# Tuning the density of AlNi (R-3m) through the biaxial strain in the (0001) plane

I looked for the biaxial strain in the (0001) plane at which AlNi (R-3m) has a density of 5.478 g/cm³, within 0.010 g/cm³. The runs used SevenNet-l3i5 in SevenNet. We can only run it at 0, +1.5, +3 and +4.5 %.

At 0 %, the result was 5.680 g/cm³.

The value so far is too high. We know that stretching a crystal usually lowers its density. So I tried +3 % next. It gives 5.484 g/cm³.

This lies within the tolerance of the target. The search took two runs.